One at a time, 13 crystals that contain zirconium are calculated with SevenNet-0+D3(BJ) in SevenNet until one shows a maximum zone-centre phonon frequency without LO shift of 667 cm⁻¹, within 20 cm⁻¹.

Listed below is the mean nearest-neighbour distance of each candidate, taken from earlier calculations.

```
candidate,mean nearest-neighbour distance (Å)
SrCaZr2O6 (Imm2),2.16
ZrGeO4 (R-3m),2.05
ZrHf4S10 (C2/m),2.54
BaZrI2O2 (P4mm),2.62
NaZr2BiO6 (P4/mmm),2.23
CaLa2ZrO6 (P2_1/c),2.17
Zr2SeO3 (Pmm2),2.13
ZrAl2PbO6 (P4/mmm),1.99
BaSrZr2O6 (Fm-3m),2.28
La2ZrPbO6 (P2_1/c),2.23
Sc2ZrPbO6 (P4/mmm),2.14
ZrHf2TiS8 (P2/m),2.49
ZrHfCl8 (P2),2.40
```

The choice is guided by earlier results for crystals that contain zirconium: in these, a larger mean nearest-neighbour distance mostly comes with a lower maximum zone-centre phonon frequency without LO shift. Calculated first, ZrHfCl8 gives 360 cm⁻¹. Since the result is too low, the next candidate has a smaller mean nearest-neighbour distance. This is Zr2SeO3, at 2.13 Å, and it gives 749 cm⁻¹. A straight line through the last two results puts the target at a mean nearest-neighbour distance of about 2.19 Å. Of those left, CaLa2ZrO6 comes nearest (2.17 Å), and it gives 654 cm⁻¹. Since this is within the tolerance of the target value, this crystal is the one that was looked for, found after three runs.